**Crystals of space group I4/mmm with a given maximum zone-centre phonon frequency without LO shift**

The search seeks, among 13 crystals of space group I4/mmm, one with a maximum zone-centre phonon frequency without LO shift of 593.94 cm⁻¹ to within 20.00 cm⁻¹, calculating each candidate in turn with PET-MAD-S 1.6 in UPET 0.3.1.

From earlier calculations, the candidates have the following mean nearest-neighbour distances.

```
candidate   mean nearest-neighbour distance (Å)
Sn3Te2S                                    3.00
Ba2CaCl6                                   2.85
Sn5Te3S2                                   2.95
Sb2TeS2                                    2.86
MgPb2TeSe2                                 2.93
V4Ag5                                      2.61
Sc2InN3                                    2.23
ThPt2Si2                                   2.58
Sr2ZnN2                                    2.11
Pb4CI4                                     2.99
Nb2Ru                                      2.78
Zr2N2O                                     2.04
Tl2BC2                                     1.88
```

The choice is guided by earlier results for crystals of space group I4/mmm, in which the maximum zone-centre phonon frequency without LO shift is mostly lower where the mean nearest-neighbour distance is larger.

Calculation begins with Sn3Te2S, whose maximum zone-centre phonon frequency without LO shift is 129.77 cm⁻¹. Since the value is too low, ThPt2Si2 follows, with its smaller mean nearest-neighbour distance of 2.58 Å. The result is 428.08 cm⁻¹. The last two results, joined by a straight line, point to a mean nearest-neighbour distance near 2.35 Å. Among those left, Sc2InN3 at 2.23 Å is closest, and it gives 580.85 cm⁻¹. This crystal is therefore the one sought, and the search ends.